Here are 17 crystals of space group Imm2 that contain phosphorus. We want one whose band gap comes to 0.486 eV, within 0.050 eV. Candidates are calculated one after another with PBEsol in GPAW 26.7.0. These calculations start from structures relaxed with PBE.

The mean atomic mass of each candidate is known in advance, as the table shows:

| candidate | mean atomic mass (u) |
|---|---|
| Zn3Ge3P4Cl4 | 48.6 |
| GaIn3AsP3 | 72.8 |
| Al4GaAs2P3 | 42.0 |
| Ga2InAsP2 | 65.2 |
| AlGa2As2P | 57.9 |
| Ta2AsP | 116.9 |
| TaCrP2 | 73.7 |
| TaNbP2 | 84.0 |
| Zn3Ge3P4F4 | 43.9 |
| Zn3Ge3P4I4 | 74.7 |
| Al5Sb2As2P | 55.9 |
| Ga2SbAsP2 | 66.3 |
| Al2BAs2P | 40.9 |
| Ga4InP5 | 54.9 |
| Al2GaAs2P | 50.8 |
| Al2GaAsP2 | 43.4 |
| Ga5Sb2As2P | 77.3 |

Earlier results for crystals of space group Imm2 that contain phosphorus show a pattern. Those with a higher mean atomic mass mostly have a smaller band gap. That helps steer the search.

The first calculation is for GaIn3AsP3. It yields 0.253 eV. This is below the target. A candidate with a lower mean atomic mass should help, and Ga2InAsP2 has one, at 65.2 u. Its result is 0.441 eV. This crystal is the one the search was looking for.